A target volume per atom among crystals that contain phosphorus

One candidate at a time, the volume per atom of 14 crystals that contain phosphorus is calculated with PBE in CP2K 2026.2 until one comes to 10.87 Å³ within 0.60 Å³.

Known values of mean atomic mass for all candidates are as follows.

\begin{tabular}{lr}
\hline
candidate & mean atomic mass (u) \\
\hline
In4BAs2P3 (R3m) & 71.3 \\
YPbPSe (P4/mmm) & 101.5 \\
Al3Ga2As2P3 (Cm) & 46.3 \\
AlGaPN (Pm) & 35.4 \\
Al2GaP3 (P3m1) & 36.1 \\
ScP (rock salt) & 38.0 \\
B4AsP2N (Amm2) & 24.3 \\
AlIn2Sb2P (Imm2) & 88.5 \\
CrP2O6 (P-31m) & 23.3 \\
Zn2SnPCl3 (P4/mmm) & 55.3 \\
Mg2Ni3P (R-3m) & 42.6 \\
Nb4AsP3 (C2) & 67.4 \\
Al2GaAsP2 (Imm2) & 43.4 \\
TaWMoP3 (Amm2) & 92.3 \\
\hline
\end{tabular}

Earlier results for crystals that contain phosphorus show that those with a higher mean atomic mass mostly have a larger volume per atom, which guides the choice.

Starting with Al2GaAsP2, the calculated volume per atom is 21.84 Å³.

As the value is above the target, CrP2O6 is chosen next for its lower mean atomic mass of 23.3 u. It yields 9.34 Å³.

A linear estimate from the last two results places the target near a mean atomic mass of 25.8 u. The closest remaining candidate is B4AsP2N, at 24.3 u, which gives 10.87 Å³.

Close enough to 10.87 Å³, so this crystal is the one looked for.